Target surface energy: a search over films with (001) faces that contain antimony

Target: a surface energy of 0.235 J/m², within 0.030 J/m². Candidates: 11 films with (001) faces that contain antimony. Each is calculated with PBEsol in the unnamed code, one at a time. The mean nearest-neighbour distance of each candidate is known from earlier calculations:

| candidate | crystal structure | film | mean nearest-neighbour distance (Å) |
|---|---|---|---|
| ThSb(001) | rock salt | 18.9 Å | 3.10 |
| InSb(001) | Pa-3 | 7.9 Å | 2.79 |
| NaSb(001) | P2_1/c | 16.4 Å | 3.03 |
| PtSbAs(001) | P2_13 | 9.3 Å | 2.50 |
| LaSbO4(001) | Pbcn | 7.7 Å | 2.01 |
| NiSbSe(001) | P2_13 | 6.0 Å | 2.40 |
| FeSbTe(001) | P2_1/c | 5.9 Å | 2.54 |
| NiSbS(001) | P2_13 | 5.9 Å | 2.32 |
| AuSn2Sb2(001) | C2/c | 6.5 Å | 2.68 |
| Li9Bi2Sb(001) | Immm | 14.0 Å | 2.76 |
| KNa2SbS4(001) | I-42m | 11.7 Å | 2.58 |

Earlier data on films with (001) faces that contain antimony show a trend. A larger mean nearest-neighbour distance mostly comes with a lower surface energy.

We start with LaSbO4(001), which gives 1.165 J/m².

The result exceeds the target. We move to NaSb(001), with a larger mean nearest-neighbour distance of 3.03 Å, and get 0.233 J/m².

That is within the tolerance, so this crystal is the one sought. The search took two runs.